# Matching a required maximum zone-centre phonon frequency without LO shift within a set of crystals that contain hafnium

Here is a search problem. Which of these 15 crystals that contain hafnium has a maximum zone-centre phonon frequency without LO shift of 676 cm⁻¹ to within 30 cm⁻¹? We answer it with SevenNet 0.13.0 at the SevenNet-l3i5+D3(BJ) level, one candidate after another. We start from the bulk modulus of the candidates, which earlier calculations provide:

```
candidate,structure,bulk modulus (GPa)
HfTiZn2O6,R3,188.63
ZrHf3O8,P1,175.29
Zr2HfSe6,C2/m,37.96
Ba2Hf7Se16,R-3,61.70
ZrHfGe2O8,I-4,220.39
Hf4SeS7,P3m1,41.67
HfTiSi2N4O2,P1,101.25
MgHf2CdO6,R3,144.57
Hf2SiGeO8,I-4,235.41
HfTiI8,P2,12.53
ZrHfSe3S,Pm,37.51
HfSi2SnO8,I-4m2,211.91
MgHfTiO5,C2/m,155.87
BaLa2HfO6,P2_1/c,108.08
Hf2NiPtGe2,P-4m2,165.19
```

For crystals that contain hafnium, earlier results show the bulk modulus and the maximum zone-centre phonon frequency without LO shift mostly rising together, so a higher bulk modulus suggests a higher maximum zone-centre phonon frequency without LO shift. That guides our choice. We start with Ba2Hf7Se16, which gives 235 cm⁻¹. Since the result is too low, ZrHf3O8 comes next. Its bulk modulus of 175.29 GPa is higher. The calculation gives 744 cm⁻¹. The last two results define a straight line that meets the target at a bulk modulus of around 160.11 GPa. The nearest remaining crystal is MgHfTiO5 (155.87 GPa), which gives 752 cm⁻¹. The result for MgHfTiO5 moved away from the target, against the rule of thumb. So the bulk modulus is not all that counts here. Since the result exceeds the target, the next candidate has a lower bulk modulus. This is MgHf2CdO6 (144.57 GPa), which gives 660 cm⁻¹. That matches the target of 676 cm⁻¹, so the search ends with this crystal.